Target volume per atom: a search among crystals of four elements

Among 9 crystals of four elements, we want one whose volume per atom is 12.93 Å³, within 0.80 Å³. The volume per atom is calculated for each candidate in turn, with PBEsol in SIESTA 5.4.2. Each candidate's mean atomic mass is known beforehand and is listed here.

| candidate | structure | mean atomic mass (u) |
|---|---|---|
| SrCu4PbO4 | I-4m2 | 61 |
| NiAgPBr | R3m | 69 |
| Li2Mn2AsP | P4mm | 38 |
| ScNbCo2Sb2 | R3m | 83 |
| Al2WMoN4 | P3m1 | 49 |
| Cd2Hg3Te4Se | Cm | 142 |
| Cs4SnPb3Br12 | Im-3m | 112 |
| ZrTiCo2Si4 | Pm | 46 |
| ZrIn2S2N2 | P-6m2 | 59 |

Among crystals of four elements, those with a higher mean atomic mass mostly have a larger volume per atom as well, judging by earlier results. That shapes which candidate we try. Our first run is on Cs4SnPb3Br12, which gives 40.16 Å³. Above target, so on to ZrTiCo2Si4, where the mean atomic mass is lower (46 u). It gives 13.36 Å³. That matches the target of 12.93 Å³, and the search ends with this crystal.